**Screening crystals that contain magnesium for a target band gap**

Which of these 10 crystals that contain magnesium has a band gap of 4.64 eV, within 0.20 eV? We calculate the band gap one candidate at a time, using LDA in VASP 6.6.1. Geometry relaxation was done with a different method, PBE, before these calculations. The search starts from the known mean atomic mass of each crystal, listed here.

| candidate | structure | mean atomic mass (u) |
|---|---|---|
| Mg4ZnPd | C2/m | 45 |
| MgZn3CdS5 | R3m | 49 |
| Na4MgTe2Cl2 | I4/mmm | 49 |
| MgTiO3 | R-3 | 24 |
| MgWO4 | I4_1/amd | 45 |
| MgSc2PbO6 | P-6m2 | 42 |
| MgZnO2 | P-4m2 | 30 |
| MgZn3Cd2O6 | C2 | 45 |
| MgBe3O4 | P3m1 | 14 |
| MgSeO4 | Cmcm | 28 |

Earlier results on crystals that contain magnesium are used here. In that group, the band gap is mostly smaller where the mean atomic mass is higher.

1. First candidate: MgZn3Cd2O6. Its band gap is 0.47 eV.
2. Too low, so we look for a lower mean atomic mass. MgTiO3 has 24 u. It gives 3.46 eV.
3. A linear estimate puts the target at about 16 u in mean atomic mass. The nearest candidate left is MgBe3O4, with 14 u. Result: 4.58 eV.

This crystal fits the target 4.64 eV. The search ends here, after three runs.